Target: bulk modulus of 171.80 GPa, tolerance 5.00 GPa, among 11 crystals that contain tantalum. Bulk modulus is computed per candidate, using PET-OMat-S in UPET.

For each candidate, formation energy is already known from earlier calculations:

| candidate | structure | formation energy (eV/atom) |
|---|---|---|
| Ta2NbWMo2C3N3 | Cm | −0.4678 |
| Ta2Al3Ru3 | Pmmm | −0.4440 |
| Ta2AlC3 | Cmcm | −0.3193 |
| Ta2Nb2WSi5 | R-3m | 0.0063 |
| Hf2Ta3 | C2/m | 0.1063 |
| TaGe2B | P3m1 | 0.3468 |
| Ta2CoNiSi2 | R3m | −0.4977 |
| Ta3ZnGa | Cmmm | −0.1024 |
| TaMnB4 | Pmmm | −0.4396 |
| Hf2TaSiC2 | P3m1 | −0.8129 |
| TiTaC | R3m | −0.6094 |

For crystals that contain tantalum, a higher formation energy has mostly gone with a lower bulk modulus in earlier results. That trend steers the selection. Starting point Ta2Nb2WSi5, result 152.34 GPa. This lies below the target. A crystal with a lower formation energy is tried next: Ta3ZnGa, at −0.1024 eV/atom. The result is 175.81 GPa. The result is close enough to 171.80 GPa, so this crystal is the one. Search finished.